**Selecting from crystals that contain antimony by band gap**

Which of 9 crystals that contain antimony has a band gap of 1.143 eV, within 0.050 eV? The band gap is calculated for one candidate at a time with r2SCAN in VASP. The crystal structures were relaxed with PBE before these calculations. The following table lists the known mean atomic mass of every candidate.

```
candidate	mean atomic mass (u)
Bi6Sb2AsPCl2O8 (P1)	90.1
RbBa4Sb3O (I4/mcm)	112.9
Al3SbAsP (Cm)	51.4
ScPb2SbO6 (Imm2)	67.7
SnSb (rock salt)	120.2
LaFe4Sb12 (Im-3)	107.3
Cd3Pt3SnSb (Pmm2)	145.4
Ba2AgSb (Heusler)	126.1
Na2CuSbI6 (P4/m)	99.3
```

In earlier results for crystals that contain antimony, those with a higher mean atomic mass were mostly the ones with a smaller band gap. This is used to pick the next candidate.

Starting with Cd3Pt3SnSb, the calculation gives 0.000 eV.

The next candidate, RbBa4Sb3O, has a lower mean atomic mass (112.9 u), as the last result was too low. It gives 1.184 eV.

The target of 1.143 eV is met within the tolerance by this crystal, and no further candidates are needed.